Which of 10 crystals that contain selenium has a bulk modulus of 17.74 GPa, within 2.00 GPa? The bulk modulus is calculated with MACE-MPA-0 in MACE 0.3.16, one candidate at a time.

Here are the mean nearest-neighbour distances of all candidates, taken from earlier calculations.

| candidate | structure | mean nearest-neighbour distance (Å) |
|---|---|---|
| CsTe2Se6 | R-3m | 2.734 |
| MgSnPbSe3 | P3m1 | 2.926 |
| Lu4TiSe4O4 | C2/m | 2.310 |
| AlInCu2Se4 | P-3m1 | 2.369 |
| MgSnSeC | R3m | 2.264 |
| Sn2Pb2Te3Se | Pmmm | 3.169 |
| Mg7ZnSe8 | Cmmm | 2.732 |
| Cd6SeS5 | P3m1 | 2.586 |
| MgSeO | R3m | 2.194 |
| SrCuSeO | Cmcm | 2.182 |

Earlier results for crystals that contain selenium show that those with a larger mean nearest-neighbour distance mostly have a lower bulk modulus. This guides the choice of the next candidate.

First calculated: SrCuSeO, giving 53.31 GPa.

Too high, so a larger mean nearest-neighbour distance is wanted next. CsTe2Se6, with 2.734 Å, gives 18.39 GPa.

So this crystal meets the target 17.74 GPa, and no further candidates need to be checked.